At which biaxial strain in the (001) plane does the in-plane stress of ZrFe2Si2 (I4/mmm) reach −3.104 GPa, within 0.600 GPa? This is answered here by calculations with PBE in VASP 6.6.1. The runs were limited to -2.4, -1.2, +1.2 and +2.4 %, and any answer has to be chosen from among these settings.

Run one is made at +1.2 %. It gives 3.086 GPa. The value so far is too high. Since more stretching needs more tensile stress, the next setting to try is −2.4 %, which gives −6.308 GPa.

Drawing a straight line through the last two points gives about −1.2 % for the target. The nearest setting we can use is −1.2 %. It gives −3.133 GPa. This meets the target within the tolerance, and the search stops after three runs.